To find the biaxial strain in its plane at which NbReS4 (single layer) has a minimum optical phonon frequency of 132.06 cm⁻¹ (within 0.70 cm⁻¹), calculations were run with PBEsol using VASP 6.6.1. The data set contains runs for 0, +1.2, +2.4 and +4.8 %, and for no other settings.

The search starts at 0 %, where the result is 145.20 cm⁻¹. The first run used a setting at one end of the available range, and its value came out too high. Only settings on one side of it remain, so the next run uses +1.2 %. It gives 141.40 cm⁻¹. Following a straight line through the two most recent runs, the target would be met at roughly +4.1 %. At +4.8 %, the nearest setting, the result is 131.60 cm⁻¹. Since this falls within the tolerance, the search is complete.